**Worked solution: matching the Young's modulus of KBr (rock salt) by choice of pressure**

Problem: at which pressure does the Young's modulus of KBr (rock salt) reach 32 GPa, within 1 GPa? I answer this with PBEsol calculations in Quantum ESPRESSO. I can only carry out calculations at 0, 1.5, 3 and 6 GPa and at no other setting.

I start at 0 GPa, which gives 21 GPa. I began with the setting at the end of the range. The value there is too low, so the remaining candidates all lie on one side, and I continue with 3 GPa, which gives 28 GPa. The straight line through the last two runs crosses the target at about 4.7 GPa. I therefore calculate at 6 GPa, the nearest setting, which yields 32 GPa. This satisfies the tolerance, so no further run is needed.

The following table gathers the runs in sequence, from the first to the last.

```
pressure (GPa),Young's modulus (GPa)
0,21
3,28
6,32
```